The objective was a minimum direct gap of 0.7 eV, within 0.1 eV, from one of 10 films that contain germanium. Candidates were calculated one after another in GPAW 26.7.0 with PBEsol. The mean nearest-neighbour distance of each candidate was already known from earlier calculations and is listed below.

| candidate | crystal structure | film | mean nearest-neighbour distance (Å) |
|---|---|---|---|
| ZnGeAsP(11-20) | R3m | 3.9 Å | 2.29 |
| Ca2Ge2Te3Se3(010) | Cm | 7.2 Å | 2.65 |
| SnGeSiC(11-20) | R3m | 3.7 Å | 2.01 |
| Ge2BiSbTe5(010) | Cm | 12.1 Å | 2.81 |
| GeSnSeS(110) | Pmc2_1 | 14.6 Å | 2.50 |
| MgGeSe3(11-20) | R3c | 9.9 Å | 2.44 |
| HfGeO4(100) | Cmmm | 13.0 Å | 1.91 |
| Ca4SiGe(101) | P4/mmm | 16.4 Å | 3.07 |
| Ge4Te2SeS(010) | Cm | 8.0 Å | 2.57 |
| GeSnO4(001) | – | 8 Å, O at the surface | 1.89 |

Among films that contain germanium, earlier data showed mean nearest-neighbour distance and minimum direct gap mostly moving in opposite directions: a larger mean nearest-neighbour distance usually meant a smaller minimum direct gap. Candidates were picked accordingly.

The initial candidate, HfGeO4(100), yielded a minimum direct gap of 1.1 eV. With the result too high, the search moved to a larger mean nearest-neighbour distance: GeSnSeS(110) (2.50 Å), which gave 0.9 eV. Since the value exceeded the target, Ge2BiSbTe5(010) was chosen for its larger mean nearest-neighbour distance of 2.81 Å. The result was 0.5 eV. By linear estimate, the target corresponded to a mean nearest-neighbour distance of about 2.66 Å. Ca2Ge2Te3Se3(010) was the closest remaining match at 2.65 Å and gave 0.5 eV. The value was below the target. Ge4Te2SeS(010) followed, with a smaller mean nearest-neighbour distance of 2.57 Å, and yielded 0.7 eV. This crystal satisfied the criterion, and the search was closed.